AlGaIn4As6 (Cm): adjusting pressure to reach a wanted volume per atom

The question is at which pressure the volume per atom of AlGaIn4As6 (Cm) reaches 25.607 Å³, to within 0.070 Å³. We answer it by calculation with LDA in VASP. We should keep in mind that runs can only be made at the following settings: 0, 1, 2, 3 and 4 GPa.

A first run at 3 GPa yields 24.587 Å³.

The value so far is too low. Since pressure lowers the volume per atom, the next setting should lie on the side this indicates, and so we take 1 GPa, which gives 25.265 Å³.

Treating the last two runs as lying on a straight line, the target falls at about 0.0 GPa. At 0 GPa, the nearest available setting, we find 25.656 Å³.

This result is within the tolerance, so the search is finished.